A search through crystals of 5 elements for a given minimum direct gap

One of 16 crystals of 5 elements is wanted with a minimum direct gap of 4.84 eV, within 0.20 eV. Candidates are calculated one at a time with r2SCAN, using the unnamed code. What is known beforehand is the mean atomic mass of each crystal, listed in the table below.

```
candidate,mean atomic mass (u)
Zn2Cd2GePbO8 (Pmm2),54.53
BaSrTiSnO6 (Pmm2),48.75
Al3In3SbAs3P2 (P31m),69.49
CdCu2SiSeS3 (Cm),55.34
ScAlGa4In2Se12 (P1),76.41
BaSrZrSnO6 (Pmmm),53.09
BaSrHfTiO6 (Pmmm),54.73
AlGaIn2Sb3As (Cm),95.82
Al2B4Sb2As3P (Cm),49.71
MgCu2SiSe3S (Cm),56.06
BaSrHfSnO6 (F-43m),61.81
ZnAu2SiSe2S2 (C2),88.68
Sr3TaGa3Si2O14 (P321),40.57
Li2MgSiSe3S (Cm),41.91
SnAs2H5CI3 (Amm2),55.53
BaCaHfTiO6 (F-43m),49.98
```

Past results for crystals of 5 elements suggest that a higher mean atomic mass mostly comes with a smaller minimum direct gap. The search leans on that tendency when picking candidates.

The first candidate is MgCu2SiSe3S, and its minimum direct gap comes out at 1.46 eV. The value lies below the target. A lower mean atomic mass is needed, and Sr3TaGa3Si2O14, with 40.57 u, gives 4.77 eV. With that, the target of 4.84 eV is met within the tolerance, and the search has found its crystal after two runs.